Calculations with VASP, using PBE+U, are performed candidate by candidate in order to find which of 13 crystals of space group Pnnm has a formation energy of -2.20 eV/atom, within 0.09 eV/atom. The volume per atom of every candidate is already known from previous calculations. The values are as follows.

| candidate | volume per atom (Å³) |
|---|---|
| Sr2GdAu8Sn3 | 23.6 |
| SrEu2Cd8Sn3 | 27.3 |
| MgAl2Fe2O6 | 11.7 |
| Mn3O4F2 | 11.1 |
| Li4MnB2O6 | 9.6 |
| K2Zn4Co2O7 | 13.7 |
| GdHo2Al2 | 25.9 |
| V2MnBe2O6 | 10.0 |
| K3ScCo2O6 | 17.4 |
| LiVCu2O3 | 12.0 |
| GdMn4Si2 | 14.0 |
| MnCr2Ge2O6 | 12.8 |
| Rb2Ni6O7 | 13.0 |

The choice is guided by earlier results for crystals of space group Pnnm, in which the formation energy is mostly higher where the volume per atom is larger.

The calculation for K2Zn4Co2O7, the first candidate, yields -1.60 eV/atom. As the result exceeds the target, the next candidate should have a smaller volume per atom. Li4MnB2O6, with 9.6 Å³, yields -2.54 eV/atom. A linear estimate places the target at a volume per atom of about 11.1 Å³, and the remaining candidate nearest to it is Mn3O4F2, whose volume per atom is 11.1 Å³. Its result is -2.15 eV/atom. This is the crystal that was looked for, and no further candidates need be examined.